Exercise: at which strain along [100] under uniaxial stress does the volume per atom of HfTi3O8 (Cmmm) reach 10.98 Å³, within 0.01 Å³? Calculations with PET-OMAD-S in UPET answer this. Only the settings -1, 0, +1 and +2 % can be used for runs.

Start at 0 %: the result is 10.82 Å³. With the value too low and given that stretching a crystal usually gives it more volume, the search moves to +1 %. Result: 10.90 Å³. The last two runs, joined by a straight line, meet the target at about +2.0 %. At +2 %, the nearest setting, the result is 10.98 Å³. This lies within the tolerance, so the search ends after three runs.